The band gap of SiGeO4 (Cmmm) should reach 3.023 eV within 0.007 eV. The strain along [100] under uniaxial stress is varied to find the point. Method: WC, program: ABINIT. Geometry relaxation was done separately, using r2SCAN. The available settings are 0, +1, +2 and +3 %. No others can be run.

At 0 %, the first calculation gives 3.124 eV.

An extreme setting was used for the first run. The value it gave was too high. The search can only move one way from there. +2 % came next. It gave 3.022 eV. This is close enough. The search is complete after two runs.